To find which of 12 crystals that contain bismuth has a transverse speed of sound within 0.040 km/s of 0.884 km/s, I calculated the candidates in turn with MACE-MPA-0, using MACE 0.3.16. Here are the candidates with their mean atomic mass, which I had beforehand:

| candidate | structure | mean atomic mass (u) |
|---|---|---|
| SrBiSbO6 | P312 | 57 |
| Zr2GaBiTe2 | P-4m2 | 119 |
| MnPtBi | P4_2/mmc | 153 |
| Bi2SbAs5Te6 | Pm | 120 |
| Na2NbBiO6 | R3 | 44 |
| AuPdBi8 | C222 | 198 |
| NaZr2BiO6 | Fm-3m | 51 |
| ScRuBi2O6 | P4/mmm | 66 |
| LaBi3O8 | Cm | 74 |
| LiCuBi2O6 | R32 | 58 |
| TiCoBi | half-Heusler | 105 |
| Hf4BiAsP2 | P-6m2 | 132 |

I chose with one rule in mind: for crystals that contain bismuth, earlier results show the mean atomic mass and the transverse speed of sound mostly move in opposite directions, so a higher mean atomic mass points to a lower transverse speed of sound. The first crystal I calculated was SrBiSbO6, which gave 2.541 km/s. The result exceeded the target, and a candidate with a higher mean atomic mass was chosen, AuPdBi8 at 198 u. This gave 0.892 km/s. So this is the crystal I was looking for, and I stopped after two runs.